Finding the pressure that gives InAgO2 (R-3m) a target minimum direct gap

Runs with SCAN in VASP are used to find the pressure at which the minimum direct gap of InAgO2 (R-3m) equals 1.64 eV within 0.02 eV. Calculations are available only at the following settings: 0, 4, 8 and 16 GPa.

A first calculation at 16 GPa yields 1.79 eV.

Starting at an extreme setting gave a value above the target. The remaining candidates therefore all lie on one side, and 4 GPa is tried next. The result is 1.57 eV.

A straight line through the last two runs reaches the target at about 7.8 GPa. The nearest available setting is 8 GPa, which gives 1.64 eV.

Here the result meets the tolerance, and the search ends.

The table below lists every run described above, in the order in which it was made.

| pressure (GPa) | minimum direct gap (eV) |
|---|---|
| 16 | 1.79 |
| 4 | 1.57 |
| 8 | 1.64 |